The question is which biaxial strain in the (001) plane gives Li2CuS2 (P-4m2) a strain normal to the plane of 1.410 %, allowing 0.300 %. It is settled by PET-OMAD-S calculations in UPET. The data cover the settings -3, -1.5, +1.5 and +3 % and no others.

Starting at +3 % yields -3.070 %. It is known that a crystal that is stretched in a plane usually gets thinner across it. With the current value too low, the next run uses +1.5 % and yields -1.577 %.

On a straight line through the previous two results the target falls at about -1.5 %. Running at -1.5 %, the nearest setting, gives 1.529 %. With that, the result lies within the tolerance, and the search stops after three runs.